Among 9 crystals with the zinc-blende structure, a crystal is sought whose minimum direct gap equals 3.15 eV, within 0.10 eV. Each candidate is calculated in turn with PBEsol in VASP 6.6.1. The crystal structures were relaxed beforehand with PBE. The table below gives the mean atomic mass of each candidate, which is available in advance.

```
candidate  mean atomic mass (u)
SiGe                       50.4
GaN                        41.9
AlP                        29.0
SiC                        20.0
ZnTe                       96.5
TiC                        29.9
AlAs                       51.0
InP                        72.9
AlN                        20.5
```

Previous results show a trend within crystals with the zinc-blende structure: a higher mean atomic mass mostly goes with a smaller minimum direct gap. The search uses this to choose. Calculation begins with AlAs, which gives 1.67 eV. Too low a result leads to AlP, a candidate with a lower mean atomic mass (29.0 u). The calculation gives 2.97 eV. The value is below the target. Moving to a lower mean atomic mass, the search turns to AlN (20.5 u), which gives 3.87 eV. The search ended without a match. Based on the results gathered and the rule that guided the search, the wanted crystal was expected to have a mean atomic mass between 20.5 u and 29.0 u, yet none of the untried candidates fell within that range. The closest result was that of AlP, at 2.97 eV.